# Screening crystals of two elements for a given longitudinal speed of sound

Which of 12 crystals of two elements has a longitudinal speed of sound of 5.8 km/s, within 0.2 km/s? We answer this by calculating the longitudinal speed of sound of one candidate after another with PBEsol in GPAW.

For each candidate, the mean atomic mass is available in advance, as listed below.

```
candidate   structure  mean atomic mass (u)
CaCd3      Cu3Au type                  94.3
FeP2             Pnnm                  39.3
FeF2         P4_2/mnm                  31.3
CdPt3      Cu3Au type                 174.4
NbMo2          I4/mmm                  94.9
NbP            I4_1md                  61.9
CuBr        rock salt                  71.7
Ge5Sn3          P-43m                  89.9
AlN          wurtzite                  20.5
VS             I4_1md                  41.5
ZrC         rock salt                  51.6
ZrH2           I4/mmm                  31.1
```

Among crystals of two elements, a higher mean atomic mass mostly goes with a lower longitudinal speed of sound, according to earlier results. The search uses this trend. As the first candidate, AlN has a longitudinal speed of sound of 10.5 km/s. To lower the result, we select CaCd3, with a higher mean atomic mass of 94.3 u. Its value is 3.3 km/s. Linear estimation from the last two results points to a mean atomic mass of about 68.7 u. We take CuBr, whose mean atomic mass of 71.7 u is the closest available, and obtain 3.7 km/s. The value is too low. We therefore turn to FeF2, whose mean atomic mass is lower at 31.3 u, and obtain 5.9 km/s. With a result matching 5.8 km/s, this crystal is the one sought, identified after four runs.